### Choice of a crystal among crystals that contain tin by mean nearest-neighbour distance

A mean nearest-neighbour distance of 2.001 Å, within 0.050 Å, is the target for a search among 13 crystals that contain tin. The calculations use SevenNet-0 in SevenNet 0.13.0, one candidate after another. For each candidate, the mean atomic mass is already available:

\begin{tabular}{lrr}
\hline
candidate & structure & mean atomic mass (u) \\
\hline
LaTiAlSnO6 & F-43m & 43 \\
Si3GeSn3Pb2C3 & Cm & 80 \\
BaTi2SnO7 & Imma & 42 \\
GeSnO3 & Amm2 & 48 \\
HfTiSn2O6 & P4/mmm & 56 \\
TiSiSn2O8 & P3m1 & 37 \\
MgSn3 & Cu3Au type & 95 \\
Cd2SnSe3 & P-3m1 & 97 \\
In2Cd3SnO8 & Cm & 58 \\
SnSiO4 & P321 & 35 \\
GaCu6Sn & P-6m2 & 71 \\
Si2GeSnO8 & P3 & 31 \\
SiGeSn2 & R3m & 85 \\
\hline
\end{tabular}

Among crystals that contain tin, a higher mean atomic mass has mostly gone with a larger mean nearest-neighbour distance in earlier results, and the search uses this as a guide. The calculation for Si2GeSnO8 comes first and yields 1.689 Å. To raise the result, a crystal with a higher mean atomic mass is taken: GeSnO3 (48 u). Its result is 1.979 Å. This crystal meets the target of 2.001 Å within the tolerance and is the one that was looked for.